From a set of 16 crystals that contain indium, a crystal with a band gap of 0.935 eV is sought, with a tolerance of 0.100 eV. The band gap is computed for one candidate at a time using PBE in ABINIT 10.8.3. The crystal structures used in these calculations had previously been relaxed with PBEsol.

Each candidate is listed below together with its mean atomic mass, which is already known.

```
candidate           mean atomic mass (u)
InCuO2 (R-3m)                      52.59
Al3InO6 (R-3)                      29.18
Ba2TaInO6 (P4/mmm)                 66.64
GaInTe3 (P6_3/mmc)                113.47
ZrIn (CsCl type)                  103.02
In2O (Pn-3m)                       81.88
YScAl2In2N6 (P3m1)                 41.79
AlInBiAs (R3m)                    106.43
GaIn2Sb3 (I-4m2)                  110.77
Ta2InSnS4 (P-6m2)                  90.46
Sc2GaIn2N5 (Imm2)                  45.93
CsKInAgCl6 (F-43m)                 60.74
ScInO3 (R3c)                       41.55
LiInTe2 (I4/mcm)                   94.24
YInN2 (P-3m1)                      57.94
AlIn3P4 (R3m)                      61.92
```

Previous calculations on crystals that contain indium show a tendency for the band gap to be smaller when the mean atomic mass is higher. This tendency informs the choice of the next candidate.

Starting with Ba2TaInO6, the result obtained is 0.627 eV. Being below the target, this result points to a crystal with a lower mean atomic mass. CsKInAgCl6, whose mean atomic mass is 60.74 u, gives 0.898 eV. This crystal meets the criterion, and no further candidates need to be examined.